How the share of S replaced by Te sets the mean nearest-neighbour distance of Cu2SeS (P3m1)

Our target is a mean nearest-neighbour distance of 2.2866 Å for Cu2SeS (P3m1), within 0.0070 Å, and the setting to vary is the share of S replaced by Te. Each run is a PBEsol calculation in GPAW. The choice is limited, as the calculations can be carried out only at 0, 33.3, 66.7 and 100 %.

The opening run is made at 66.7 % and returns 2.3834 Å.

That is too high, and a single run does not show which way to go, so a second is made at 0 %. It gives 2.2862 Å.

That lies within the tolerance, and no further runs are needed.